The aim is to find the pressure at which ZnPbTe2 (R-3m) has a volume per atom of 26.439 Å³, to within 0.090 Å³. Calculations were carried out with PBEsol in GPAW 26.7.0. Only the following settings can be computed: 0, 1, 2, 3 and 4 GPa.

The first run, at 1 GPa, gives 26.944 Å³.

So far the value is too high. It is known that pressure lowers the volume per atom. The search therefore continues with 2 GPa, and the result is 26.496 Å³. The tolerance is satisfied with this run, which concludes the search after two runs.